The question is which of 11 crystals that contain gallium has a band gap of 3.5 eV, within 0.1 eV. The band gap is calculated with PBEsol in CP2K 2026.2, one candidate at a time. Structure relaxation was done earlier, with r2SCAN.

The candidates and their known mean atomic masses are as follows.

| candidate | structure | mean atomic mass (u) |
|---|---|---|
| ScGa2InSe6 | Imm2 | 77 |
| AlGa3As3P | Amm2 | 61 |
| AlGa3BiAs3 | Amm2 | 84 |
| AlGa2InSb4 | R3m | 96 |
| Li4AlGa3O8 | P1 | 24 |
| Sr2TaGaO6 | I4/m | 52 |
| Ga2O3 | R3m | 37 |
| Ga2PN | P3m1 | 46 |
| Ga3AsP2 | P-4m2 | 58 |
| Sc3Al3Ga2Ir | P-62m | 61 |
| Y5GaN6 | Amm2 | 50 |

For crystals that contain gallium, earlier results show a smaller band gap mostly in those with a higher mean atomic mass. The search follows this.

First candidate: Ga2PN, giving 0.0 eV. The value is too low, so a lower mean atomic mass is needed. Li4AlGa3O8, at 24 u, gives 3.6 eV. This is the crystal in question. The search is finished after two runs.